Which of 9 crystals that contain boron has a minimum direct gap of 0.92 eV, within 0.08 eV? To answer this, candidates are calculated one after another using RPBE+D3 in GPAW. Structural relaxation was carried out separately, with PBE+D3(BJ), before the present calculations were run. Each candidate's mean atomic mass is known beforehand and is given in the table below.

| candidate | structure | mean atomic mass (u) |
|---|---|---|
| AlBAsN | P-6m2 | 31.7 |
| AlB3N4 | Pmm2 | 14.4 |
| AlB5N6 | P-6m2 | 13.8 |
| AlB5As3N3 | C2 | 29.0 |
| GaB5P2N4 | Amm2 | 20.1 |
| InBAsN | P-6m2 | 53.6 |
| AlB5Sb3N3 | C2 | 40.7 |
| GaBAsN | P-6m2 | 42.4 |
| AlB5P3N3 | C2 | 18.0 |

The choice is guided by earlier results for crystals that contain boron, in which a higher mean atomic mass usually accompanies a smaller minimum direct gap. The first candidate is InBAsN, whose minimum direct gap comes out at 0.73 eV. With the value below the target, a candidate with a lower mean atomic mass is needed, and GaBAsN (42.4 u) gives 0.67 eV. With GaBAsN the value drifted away from the target instead of approaching it. This indicates that the mean atomic mass is not the whole story, and the search continues. With the value below the target, a candidate with a lower mean atomic mass is needed, and AlB5Sb3N3 (40.7 u) gives 0.90 eV. This meets the target of 0.92 eV to within tolerance, and the search among the crystals ends.